We want to find, among 11 films that contain cadmium, one with a surface energy of 0.95 J/m² give or take 0.03 J/m². Each candidate is calculated in turn using Quantum ESPRESSO with PBEsol. Here is the mean nearest-neighbour distance for each candidate, as found in earlier calculations.

| candidate | crystal structure | film | mean nearest-neighbour distance (Å) |
|---|---|---|---|
| ZnCd2Te3(110) | Cmc2_1 | 8.8 Å | 2.66 |
| Cd2PCl(11-20) | P3m1 | 4.3 Å | 2.45 |
| LiCdO2(11-20) | R-3m | 9.6 Å | 2.06 |
| Cd3Os4Si3(100) | C2/m | 7.0 Å | 2.51 |
| Cd2SnO4(010) | Pbam | 9.9 Å | 2.10 |
| Cd2HgTe2Se(11-20) | P3m1 | 4.5 Å | 2.66 |
| CdHg4Te5(11-20) | R3m | 6.9 Å | 2.78 |
| CdAg2SiTe4(100) | I-42m | 6.3 Å | 2.61 |
| HgCdSe2(11-20) | P3m1 | 6.5 Å | 2.59 |
| Cd2NF(11-20) | R-3m | 3.5 Å | 2.21 |
| InCd2CuS4(100) | I-42m | 5.6 Å | 2.37 |

For films that contain cadmium, earlier calculations suggest that as mean nearest-neighbour distance rises, surface energy tends to fall. The choice of the next candidate follows this trend.

We start with CdHg4Te5(11-20), which gives 0.21 J/m².

Below target. Going to a smaller mean nearest-neighbour distance, we calculate InCd2CuS4(100) (2.37 Å) and get 0.85 J/m².

That is too low, so we move to a crystal with a smaller mean nearest-neighbour distance: Cd2NF(11-20), at 2.21 Å. It gives 0.88 J/m².

Too low, so we pick a candidate with a smaller mean nearest-neighbour distance. Cd2SnO4(010) has 2.10 Å and gives 0.93 J/m².

The result lies within the tolerance, which makes this crystal the answer.